# Selecting one of the crystals of two elements by its transverse speed of sound

Among 11 crystals of two elements, I looked for one with a transverse speed of sound of 3.2 km/s (within 0.1 km/s), calculating candidates one by one with PET-MAD-S 1.6 in UPET.

From earlier calculations, the volume per atom is already available for all candidates:

| candidate | structure | volume per atom (Å³) |
|---|---|---|
| LiLu | CsCl type | 22.446 |
| FeSe2 | Pnnm | 16.539 |
| ZrAg | P4/nmm | 20.117 |
| AgMo | Cmmm | 16.532 |
| BaI2 | fluorite | 47.592 |
| NbAs | I4_1md | 17.556 |
| Nb2Ru | I4/mmm | 16.637 |
| ZnO | wurtzite | 11.802 |
| TcO3 | ReO3 type | 12.999 |
| ThSc3 | Cu3Au type | 26.695 |
| Mo4C3 | Cmmm | 11.090 |

Among crystals of two elements, a larger volume per atom has generally gone together with a lower transverse speed of sound in earlier results. The selection here is guided accordingly.

The first candidate is FeSe2, with a calculated transverse speed of sound of 3.6 km/s. That is too high, so the next candidate should have a larger volume per atom: ZrAg, at 20.117 Å³. It gave 2.3 km/s. A linear estimate from the last two points places the target near a volume per atom of 17.640 Å³. The closest remaining candidate is NbAs, at 17.556 Å³, which yielded 3.3 km/s. That matches the target of 3.2 km/s, so this crystal is the one looked for.